## Candidates for a given density from crystals that contain boron

This search covers 13 crystals that contain boron. The target is a density of 6.56 g/cm³, within 0.20 g/cm³. PET-OMat-S calculations in UPET are run for one candidate at a time. The known mean atomic mass of each candidate is given in the following table.

```
candidate    structure  mean atomic mass (u)
InB3Sb2P2          R3m                  56.6
GaBAsP            Pmm2                  46.6
Fe5CoB6           Amm2                  33.6
Zr6Sn2B          P-62m                  88.4
HfB12            Fm-3m                  23.7
Sc2InBN4          P3m1                  33.9
CaTiB4C4          P4/m                  17.9
AlBPN              R3m                  20.7
B2SbAs           P-4m2                  54.6
HfWB              P3m1                 124.4
ErNi2B2C        I4/mmm                  53.0
B4BiSbAs2        P-42m                  65.5
AlGaIn2BSb5         C2                  94.6
```

The choice of candidates follows a trend seen in earlier results for crystals that contain boron. In these, a higher mean atomic mass usually comes with a higher density.

We start with InB3Sb2P2. The calculation gives 5.10 g/cm³. This is too low. A crystal with a higher mean atomic mass is next: B4BiSbAs2, with 65.5 u. It gives 6.51 g/cm³. This matches the target of 6.56 g/cm³ within the tolerance. It is the crystal that was sought.